# Search among sulfur-doped crystals for a crystal with the wanted change in volume per atom

The question is which of 11 sulfur-doped crystals has a change in volume per atom of 2.8 %, to within 0.1 %. The change in volume per atom is calculated for one candidate at a time with PBE in Quantum ESPRESSO 7.5.

From earlier work, the distance to the site's neighbours of each candidate is as follows.

<table>
<tr><th>candidate</th><th>crystal structure</th><th>defect</th><th>mean distance to neighbours (Å)</th></tr>
<tr><td>Mo4BP2C</td><td>P-3m1</td><td>S-doped, cell of 32 atoms</td><td>2.6361</td></tr>
<tr><td>BaClF</td><td>P4/nmm</td><td>S-doped, cell of 24 atoms</td><td>3.3249</td></tr>
<tr><td>Sc3InN4</td><td>Fmmm</td><td>S-doped, cell of 32 atoms</td><td>2.4724</td></tr>
<tr><td>BaCa2AsP</td><td>P4mm</td><td>S-doped, cell of 30 atoms</td><td>2.8453</td></tr>
<tr><td>Si5GeN8</td><td>Pm</td><td>S-doped, cell of 28 atoms</td><td>2.1789</td></tr>
<tr><td>NaBr</td><td>rock salt</td><td>S-doped, cell of 32 atoms</td><td>2.9611</td></tr>
<tr><td>AlIn2P3</td><td>P3m1</td><td>S-doped, cell of 24 atoms</td><td>2.5857</td></tr>
<tr><td>ZnO</td><td>wurtzite</td><td>S-doped, cell of 36 atoms</td><td>2.2622</td></tr>
<tr><td>Hf3TiC2N2</td><td>P4mm</td><td>S-doped, cell of 32 atoms</td><td>2.4761</td></tr>
<tr><td>Ga4As3P</td><td>P-43m</td><td>S-doped, cell of 32 atoms</td><td>2.5150</td></tr>
<tr><td>Si3N4</td><td>P6_3/m</td><td>S-doped, cell of 42 atoms</td><td>2.1584</td></tr>
</table>

As a guide: in earlier results for sulfur-doped crystals, a larger distance to the site's neighbours usually came with a smaller change in volume per atom.

A first run on S-doped Sc3InN4 returns a change in volume per atom of 3.2 %.

Since that is too high, S-doped AlIn2P3 is run next for its larger distance to the site's neighbours (2.5857 Å). It gives 0.6 %.

By a linear estimate the target sits at a distance to the site's neighbours of about 2.4898 Å, so the next candidate is S-doped Hf3TiC2N2, with 2.4761 Å, the nearest of those left. Result: 2.8 %.

That matches the target of 2.8 %. Search closed after three runs.